Target: a density of 7.46 g/cm³ for Ni2Si (Pnma), within 0.03 g/cm³. The pressure is varied in PBE runs with the unnamed code. We can run at 0, 1.8, 4.2, 9 and 18 GPa only.

First run at 0 GPa: 7.29 g/cm³. Pressure raises the density. With the current value too low, the next setting is 1.8 GPa, which yields 7.36 g/cm³. Drawing a straight line through the last two results puts the target near 4.4 GPa. The closest available setting is 4.2 GPa, which gives 7.45 g/cm³. With this result inside the tolerance, the search is complete.